Finding a crystal with a set minimum direct gap among crystals of space group P3m1

Which of 16 crystals of space group P3m1 has a minimum direct gap of 1.876 eV, within 0.070 eV? We calculate the minimum direct gap one candidate at a time with PBE in SIESTA 5.4.2.

Earlier calculations give the following values of formation energy for the candidates:

\begin{tabular}{lr}
\hline
candidate & formation energy (eV/atom) \\
\hline
ScB5N6 & -1.08 \\
LiAlO2 & -2.50 \\
AlIn2AsP2 & -0.33 \\
Zn3HgSeS3 & -0.64 \\
Al4Ga2As5P & -0.47 \\
ZrHfSnO6 & -2.75 \\
MgZn5Hg2Te8 & -0.38 \\
Zn4TeSeS2 & -0.66 \\
Al3Ga2BP6 & -0.38 \\
ZnHgS2 & -0.48 \\
Li3LaSbP & -0.94 \\
LiGaO2 & -1.85 \\
MgZnCd2O4 & -1.50 \\
BaBeSe2 & -0.91 \\
YGa2N3 & -0.81 \\
MgZn5O6 & -1.78 \\
\hline
\end{tabular}

Earlier results for crystals of space group P3m1 show that those with a higher formation energy mostly have a smaller minimum direct gap. We use this to guide the choice.

We start with ZrHfSnO6. Its minimum direct gap comes out as 2.944 eV. That result is too high, so a crystal with a higher formation energy comes next: MgZn5O6, whose formation energy is -1.78 eV/atom. It gives 1.147 eV. Because the result is too low, LiAlO2 is calculated next. Its formation energy of -2.50 eV/atom is lower, and it yields 1.919 eV. That matches the target within the tolerance. This crystal is the one we were looking for.